**Search among crystals that contain chromium for a target Young's modulus**

Target: a Young's modulus of 325.5 GPa, within 9.0 GPa. Candidates: 15 crystals that contain chromium. Method: SevenNet-l3i5 in SevenNet 0.13.0, one candidate per run. Earlier calculations give the volume per atom of each candidate:

```
candidate	structure	volume per atom (Å³)
CrAlFe2	Heusler	11.39
HfTiCr2N4	P2/m	9.53
TaCrC2	R-3m	9.89
HfCrN2	P-6	11.05
CrW7N8	P3m1	10.04
CrNi3	P-6m2	11.02
Ta3CrO8	Immm	12.06
CrCoB2	Pmn2_1	8.20
Cr3WMo2N6	Cm	9.26
TiCrC2	R-3m	9.24
TiCrNi2Sb2	R3m	17.42
TiCrN2	P4/mmm	9.28
Cr6PdRuN2	P4/mmm	11.42
Ti7CrN8	P-3m1	9.59
ZrCrSb2	P-3m1	22.71
```

Among crystals that contain chromium, a larger volume per atom has mostly gone with a lower Young's modulus in earlier results. The search uses this as a guide. The first candidate is ZrCrSb2. Its Young's modulus comes out as 74.8 GPa. Too low. A crystal with a smaller volume per atom is chosen, Ta3CrO8 (12.06 Å³), and gives 167.1 GPa. This is too low, so the next candidate has a smaller volume per atom: TiCrC2, with 9.24 Å³. It gives 320.4 GPa. This matches 325.5 GPa within the tolerance. The search ends here.